I sought the biaxial strain in the (001) plane at which the effective hole mass of HfTiO4 (P-42_1m) comes to 2.12 mₑ with a tolerance of 0.02 mₑ, running r2SCAN calculations in VASP 6.6.1 at several settings. Calculations are available only at the following settings: -0.5, 0, +0.5 and +1 %.

The first run, at 0 %, gives 2.22 mₑ. As the value is too high and its dependence on the setting is not yet known, I made a second run at +0.5 %. It gives 2.33 mₑ.

From the last two runs, a linear estimate puts the target at roughly -0.45 %. At -0.5 %, the nearest available setting, the result is 2.11 mₑ. That is close enough to 2.12 mₑ, and the search is complete.